Step by step: screening crystals that contain strontium for their minimum direct gap

Here we search 12 crystals that contain strontium for one with a minimum direct gap of 1.794 eV, with a tolerance of 0.100 eV. Each step is a PBE+D3(BJ) calculation in CP2K for a single candidate. The structures used here were relaxed beforehand with PBE, another method.

Here is the mean atomic mass of each candidate, known before the search begins.

| candidate | mean atomic mass (u) |
|---|---|
| Sr2NF (R-3m) | 52.1 |
| SrSnO3 (Pnma) | 50.9 |
| BaSr2MgGe2O8 (P-3m1) | 43.6 |
| SrMg2Bi2 (P-3m1) | 110.8 |
| Sr2GaAgO4 (P4/mmm) | 52.1 |
| Sr3SiSe (P3m1) | 74.0 |
| SrSnO3 (cubic perovskite) | 50.9 |
| SrMg2P2 (P-3m1) | 39.6 |
| SrMg2As2 (P-3m1) | 57.2 |
| SrSnO3 (P4/mbm) | 50.9 |
| SrCa2F6 (Immm) | 31.3 |
| SrSn2PbO6 (Amm2) | 62.8 |

When we look at earlier results for crystals that contain strontium, a higher mean atomic mass tends to go with a smaller minimum direct gap. That gives us a sensible way to choose.

To begin, we take Sr2GaAgO4, which gives 1.638 eV. To bring the value up toward the target, we try SrSnO3 (Pnma), with a lower mean atomic mass of 50.9 u. The result is 1.766 eV. This crystal matches the target closely enough, and the search is complete.